Thickness of a film with (11-20) faces as a control on the mean nearest-neighbour distance of ZrHfN2 (P-6m2)

At which thickness of a film with (11-20) faces would the mean nearest-neighbour distance of ZrHfN2 (P-6m2) come to 2.11 Å, within 0.01 Å? We answered this with PBE runs in Quantum ESPRESSO 7.5. The available runs covered 4.8, 6.3, 7.9 and 9.5 Å and no other settings.

We started at 9.5 Å, which gave 2.19 Å.

With the first run at one end of the range and its value too high, the remaining settings all lay on one side. We ran 6.3 Å next and obtained 2.14 Å.

The direction was right but the step too small, so we tried 4.8 Å. This gave 2.12 Å.

It was within the tolerance, so the search stopped there.